Finding the pressure at which Hf4CN3 (I4/mmm) reaches a target density

The task is to find the pressure at which Hf4CN3 (I4/mmm) has a density of 13.946 g/cm³, to within 0.040 g/cm³. Calculations with r2SCAN, performed in VASP, provide the answer. Only the settings 0, 4, 8, 12 and 16 GPa can be used in the calculations.

The first run, at 0 GPa, gives 13.596 g/cm³. Because the current value is too low and pressure raises the density, the setting is moved accordingly. The run at 8 GPa gives 13.971 g/cm³. Since this is within the tolerance, the search is complete. Exactly 13.946 g/cm³ would be expected at about 7.47 GPa, by interpolation between the runs.